We want the biaxial strain in the (010) plane at which the mean nearest-neighbour distance of HfTi3Si3Ge (Pm) comes to 2.535 Å, give or take 0.001 Å, and we are finding it with rSCAN in VASP 6.6.1. For now, the set of settings we can run is limited to 0, +1.2, +2.4 and +3.6 %.

First up is the run at 0 %, which gives 2.522 Å. Our current value is too low, and stretching a crystal usually moves its atoms apart. That tells us which side to search, so the next setting was +2.4 %, giving 2.533 Å. We are heading the right way and need to go further, so the next run is at +3.6 %. It comes out at 2.540 Å. We have run out of settings to try. +2.4 % and +3.6 % sit next to each other and their results straddle 2.535 Å, but neither is close enough. The better of the two is +2.4 %, giving 2.533 Å. A linear estimate places the target near +2.7 %.